The question now is which of 11 crystals of four elements has a formation energy of -2.755 eV/atom, to within 0.090 eV/atom. I calculate the formation energy with SevenNet-l3i5 in SevenNet, one candidate at a time.

From earlier calculations I already know the mean nearest-neighbour distance of each candidate:

| candidate | mean nearest-neighbour distance (Å) |
|---|---|
| AlRuBi2O6 (R-3) | 2.0409 |
| TaTlPb2O6 (Fm-3m) | 2.2084 |
| ZnCdHgS3 (Imm2) | 2.4780 |
| BaCaTi2O6 (P4/mmm) | 2.1228 |
| KRu2BiO6 (P4/mmm) | 2.1309 |
| RbAlSiO4 (P6_3) | 1.8608 |
| Mg3HfSn2O9 (P4/mmm) | 2.1777 |
| CoNiPt2Si8 (R3m) | 2.3501 |
| NaLaTa2O6 (P4/mmm) | 2.1757 |
| TaNbVSi6 (P2) | 2.5381 |
| HfTiSbP (P-6m2) | 2.6035 |

Earlier results tell me that, for crystals of four elements, the formation energy mostly follows the mean nearest-neighbour distance. This guides which candidate I try next.

I start with TaTlPb2O6, whose formation energy comes out at -1.545 eV/atom. That is too high, so I turn to a crystal with a smaller mean nearest-neighbour distance: RbAlSiO4, at 1.8608 Å. It gives -2.789 eV/atom. That meets the target -2.755 eV/atom within the tolerance, so the search ends with this crystal.